Tuning the minimum direct gap of MgZn3O4 (P3m1) through the strain along [0001] under uniaxial stress

Using ABINIT 10.8.3 with WC, we search for the strain along [0001] under uniaxial stress at which the minimum direct gap of MgZn3O4 (P3m1) equals 1.03 eV to within 0.01 eV. Before these calculations, the structures were relaxed with a different method, PBEsol. The settings open to us are limited to 0, +1.5, +3 and +4.5 %, so only these can be considered.

At +4.5 %, the first calculation yields 0.99 eV. Since the first run sat at an extreme setting and gave too low a value, only one direction is left to search. The next run used +3 %. It gave 1.03 eV. This is within the tolerance, so the search ends here.